The aim is to find the biaxial strain in the (0001) plane at which the band gap of Mg2TiGeO6 (R3) reaches 3.262 eV, within 0.020 eV. This is determined by a series of PBEsol calculations in VASP 6.6.1. Calculations are available only at the following settings: 0, +1.2, +2.4 and +3.6 %.

The first run, at +1.2 %, gives 3.169 eV.

The result lies below the target. To establish which way to proceed, the calculation is repeated at 0 %, with the result 3.251 eV. With this result inside the tolerance, the search is complete after two runs.